## Searching crystals that contain gold for a target mean nearest-neighbour distance

We have 14 crystals that contain gold and want one whose mean nearest-neighbour distance is 2.68 Å, give or take 0.04 Å. We calculate the mean nearest-neighbour distance for one candidate after another with r2SCAN+rVV10 in VASP.

Here is the mean atomic mass for all the candidates, known before we begin:

```
candidate    structure  mean atomic mass (u)
Li2AgAu        Heusler                 79.68
NiAu2PtSi4          Pm                 95.01
Nb3Au            Pm-3n                118.92
Ti3Au       Cu3Au type                 85.14
AlGaAu2S4          I-4                 77.36
InAuPdBi         F-43m                156.80
AuO2              Fmmm                 76.32
CdAuSn        P6_3/mmc                142.70
Au4BrN           P-43m                146.97
CdAu         CsCl type                154.69
AgAu            P4/mmm                152.42
InAu3       Cu3Au type                176.43
NbAu2           I4/mmm                162.28
AuBr          P4_2/ncm                138.44
```

Among crystals that contain gold, a higher mean atomic mass mostly goes with a larger mean nearest-neighbour distance, judging by earlier results. That guides our choice here.

We try CdAuSn first and find 2.88 Å. Too high. We move to a lower mean atomic mass and take Nb3Au, whose mean atomic mass is 118.92 u. It gives 2.69 Å. So this is the crystal we are looking for, and we stop after two runs.